## LiAg2 (P-62m): locating a target volume per atom as a function of strain along [1-100] under uniaxial stress

This search addresses the strain along [1-100] under uniaxial stress at which LiAg2 (P-62m) attains a volume per atom of 16.59 Å³ (tolerance 0.01 Å³), using GPAW 26.7.0 at the PBE level. Runs could be performed at -3.6, -2.4, -1.2 and 0 % only.

At 0 %, a value of 16.68 Å³ is obtained.

-2.4 % was tried next, because the value so far was too high and stretching a crystal usually gives it more volume. It gave 16.53 Å³.

The target is estimated at roughly -1.4 % by a straight line through the last two points. The calculation is performed at the nearest available setting, -1.2 %, giving 16.60 Å³.

The result falls within the tolerance, and the search was terminated at this point.